**Finding the thickness of a film with (10-10) faces that gives Ca2HN (P-3m1) a chosen band gap**

Our question concerns Ca2HN (P-3m1): which thickness of a film with (10-10) faces yields a band gap of 0.684 eV within 0.030 eV? We proceed by running PBEsol calculations in Quantum ESPRESSO 7.5. Since calculations could be done at 6, 9, 12 and 15 Å only, the question must be answered among these values.

A first calculation at 15 Å yields 0.610 eV.

Starting from the end of the range gave a value that was too low. That leaves settings on one side only. With 12 Å the result is 0.689 eV.

Since this is within the tolerance of the target value, the search is complete after two runs.